This entry seeks the biaxial strain in the (0001) plane at which Al4GaAs5 (R3m) has a density of 3.816 g/cm³. A deviation of 0.010 g/cm³ is accepted. The runs use PBE in VASP 6.6.1. Runs are available only at the following settings: 0, +1.2, +2.4 and +3.6 %.

The first run, at 0 %, gives 3.888 g/cm³.

The result up to now is too high. The relevant fact is that stretching a crystal usually lowers its density. This points toward +1.2 %. At +1.2 % the value is 3.817 g/cm³.

This is close enough to the target. No further runs are needed.